**Finding the biaxial strain in the (001) plane that gives CdSn2O5 (Cmcm) the wanted mean nearest-neighbour distance**

So, for CdSn2O5 (Cmcm), we're looking for the biaxial strain in the (001) plane where the mean nearest-neighbour distance comes out at 2.0299 Å, within 0.0020 Å. Each run is a PBE calculation in VASP. Before guessing, remember that the setting can only be -4.5, -3, -1.5 and 0 %, because those are the runs we are able to do.

Starting with 0 %, the result is 2.0802 Å. Here is the reasoning. The value is too high, and stretching a crystal usually moves its atoms apart. Following that, we pick −3 % and get 2.0464 Å.

Put a straight line through the last two results and it crosses the target around −4.5 %. The closest setting on offer is −4.5 %, which gives 2.0310 Å. So we are within the tolerance of the target and can stop here.